## A target effective electron mass among crystals of three elements

The task is to find, among 11 crystals of three elements, a crystal with an effective electron mass of 0.357 mₑ, to within 0.010 mₑ. Each candidate is calculated separately with vdW-DF-C09 in SIESTA. Earlier calculations give the minimum direct gap of each candidate. The table below lists these values.

```
candidate                  minimum direct gap (eV)
PbZrO3 (cubic perovskite)                     2.37
RbTlH2 (P4/mmm)                               1.13
SnPbO3 (cubic perovskite)                     1.66
Ag2PbS2 (P-3m1)                               0.39
Mg4CdS5 (I-4m2)                               2.74
Si3SnO8 (C2/m)                                2.81
Cd4HgS5 (Cm)                                  0.82
Cs2HgS (Heusler)                              1.99
BaSnO2 (P4/nmm)                               2.13
HfPbO3 (cubic perovskite)                     2.40
YGaO3 (cubic perovskite)                      3.41
```

A trend from earlier results guides the choice. Among crystals of three elements, those whose minimum direct gap is larger mostly have an effective electron mass that is larger. First in line is HfPbO3. The calculated effective electron mass is 0.266 mₑ. We are below the target, so the next crystal should have a larger minimum direct gap. Si3SnO8 fits, with 2.81 eV, and gives 0.361 mₑ. The calculation for Si3SnO8 gives 0.361 mₑ, which is close enough. This is the answer.